The minimum direct gap across crystals that contain silicon and the search for a target value

Using PBEsol+D3 in SIESTA, we calculate the minimum direct gap of 13 crystals that contain silicon one by one until a value of 6.218 eV, within 0.200 eV, is found. The calculations start from structures that had been relaxed with PBEsol. Each candidate's mean atomic mass is available beforehand and is shown below.

| candidate | structure | mean atomic mass (u) |
|---|---|---|
| Si2CO6 | C222 | 18 |
| SiGe5N8 | R-3m | 36 |
| MgZnSi2N4 | P2_1 | 25 |
| Si2GeSnO8 | Cmm2 | 31 |
| SiGeSn2O8 | I-4 | 39 |
| SiO2 | Ima2 | 20 |
| MgSiN2 | Pna2_1 | 20 |
| SiGe2SnO8 | Immm | 35 |
| Si3As4 | P31c | 55 |
| Si3SnO8 | Pmmm | 28 |
| Si6SnC7 | R3m | 27 |
| Si3N4 | Fd-3m | 20 |
| MgZnSiO4 | I2_12_12_1 | 26 |

For crystals that contain silicon, earlier results indicate that the minimum direct gap is mostly smaller when the mean atomic mass is higher. The search makes use of this.

Starting with Si3N4, we obtain a minimum direct gap of 3.247 eV.

With the result below the target, we continue with Si2CO6, whose mean atomic mass is lower at 18 u. It gives 6.085 eV.

This crystal is therefore the one that was sought, and the search ends after two runs.